At which shear strain between [001] and [110] does CdS (zinc blende) have a minimum direct gap of 0.928 eV, within 0.006 eV? To be answered by PBEsol calculations in Quantum ESPRESSO. Runs are available only at 0, +1.5, +3 and +4.5 %.

The first calculation, at 0 %, gives 0.971 eV.

Result of the first run is above the target. That run already sat at the limit of the range, so the search can only move one way. +1.5 % gives 0.941 eV.

Continue further, to +3 %: 0.910 eV.

Neither +1.5 % nor +3 % gives a value within tolerance, although the target of 0.928 eV lies between the two results and no setting exists between them. +1.5 % is nearer, at 0.941 eV. Interpolated setting for the target: about +2.1 %.